Finding the share of In replaced by Al that sets the lattice parameter c of In2BAs2P (I-4m2)

Which share of In replaced by Al brings the lattice parameter c of In2BAs2P (I-4m2) to 17.0481 Å? We accept results within 0.0600 Å. Each run is done with GPAW at the PBE level. Runs are only possible at 0, 25, 50, 75 and 100 %.

We start at 0 %. The result is 17.7126 Å. Run one sat at the edge of the available settings. The value it gave was too high. So the search can only move one way from here. Next up is 50 %, which gives 17.0427 Å. This value is close enough to the target of 17.0481 Å. The search took two runs.